At which biaxial strain in the (001) plane does the mean nearest-neighbour distance of AlP (zinc blende) come to 2.357 Å, within 0.001 Å? Calculations with PET-MAD-S 1.6+D3(BJ), carried out in UPET, are used to answer this. A run may be performed at each of the settings -1, -0.5, 0, +0.5 and +1 %, but at no other setting.

At −1 %, the first calculation yields 2.352 Å.
The current value is too low. It is known that stretching a crystal usually moves its atoms apart, so the search continues with −0.5 %, which yields 2.356 Å.
This is within the tolerance, and the search ends here.